This entry determines the biaxial strain in the (0001) plane at which GaSe (P6_3/mmc) attains a minimum direct gap of 1.083 eV, within a tolerance of 0.040 eV. The calculations use LDA and were run in GPAW. Only the settings -1, 0, +1 and +2 % are accessible to calculation.

The first run, at 0 %, gives 0.819 eV. The value falls short of the target. One run alone does not indicate the direction of change, so a further run follows at +2 %, giving 0.332 eV. A linear estimate from the last two results places the target near -1.1 %. The run is therefore made at -1 %, the closest setting available, and yields 1.068 eV. It agrees with the target of 1.083 eV within the tolerance, which concludes the search.

All runs discussed in this entry are summarised in the table below, in chronological order.

```
strain (%)  minimum direct gap (eV)
0                             0.819
2                             0.332
-1                            1.068
```